At which biaxial strain in its plane does the band gap of MoTeSe (single layer) reach 1.085 eV, within 0.030 eV? Calculations with PBEsol in Quantum ESPRESSO answer this. Runs can be made at 0, +1.2, +2.4 and +4.8 % only.

A first calculation at +4.8 % yields 0.700 eV. A result that is too low at an extreme setting leaves settings on one side only. The search therefore continued with +1.2 %. This run gave 1.290 eV. By a linear estimate, the target lies at about +2.5 %. The run is made at +2.4 %, the nearest possible setting. It yields 1.105 eV. This is within the tolerance, and the search ended.